# Worked solution: matching the band gap of Se2S (C2) by choice of biaxial strain in the (001) plane

I search for the biaxial strain in the (001) plane at which the band gap of Se2S (C2) comes to 0.844 eV, accepting a deviation of 0.010 eV. Each run is a PBE+D3(BJ) calculation in Quantum ESPRESSO 7.5. Runs are only possible at -3, -2, -1 and 0 %.

Starting at 0 %, I get 0.932 eV. Starting from the extreme setting gave a value that is too high, so I move inward to -2 %. The result is 0.764 eV. A linear estimate from the last two runs puts the target at about -1.0 %. I use the nearest setting, -1 %, and obtain 0.850 eV. That is close enough to the target of 0.844 eV, and I stop.